# Searching crystals that contain tin for a target density

Which of 14 crystals that contain tin has a density of 3.649 g/cm³, to within 0.300 g/cm³? We calculate the density one candidate at a time with PET-OMat-S in UPET. Each candidate's mean atomic mass is available in advance, as listed below.

\begin{tabular}{lrr}
\hline
candidate & structure & mean atomic mass (u) \\
\hline
Si5Ge3SnC3 & Pm & 43 \\
Ni4CuSn2Sb & I4/mmm & 82 \\
Cu5Au4Sn3 & P3m1 & 122 \\
Cd3Pt3SnSb & Pm & 145 \\
SiSnPb & Cm & 118 \\
Si4SnC & P2/c & 41 \\
In4Au3Sn2 & P-3m1 & 143 \\
Au3Pd3Sn2 & Pm & 143 \\
Al2Ni7Sn2 & P-6m2 & 64 \\
Pt2WSnS8 & C2/m & 79 \\
ZnSnO3 & Pnma & 46 \\
SnPb & Pmma & 163 \\
CoAuSn2 & P-3m1 & 123 \\
Si5SnN8 & Pm & 27 \\
\hline
\end{tabular}

Earlier results for crystals that contain tin show that those with a higher mean atomic mass mostly have a higher density. This guides the choice of candidates.

For ZnSnO3, the first candidate, the density is 6.701 g/cm³. The result is above the target. Next is Si5SnN8, with a lower mean atomic mass of 27 u, which gives 3.815 g/cm³. This is the crystal we were after, which ends the search after two runs.